At which pressure does the mean nearest-neighbour distance of CdPbAs2 (P-4m2) reach 2.60 Å, within 0.01 Å? Calculations with PET-MAD-S 1.6 in UPET 0.3.1 answer this. Calculations can be done at 0, 2, 4 and 8 GPa and at no other setting.

At 8 GPa, the first run gives 2.56 Å. It is known that pressure usually brings the atoms closer together. With the current value too low, the search continues at 4 GPa, which yields 2.60 Å. The result lies close enough to 2.60 Å, so the search stops after two runs.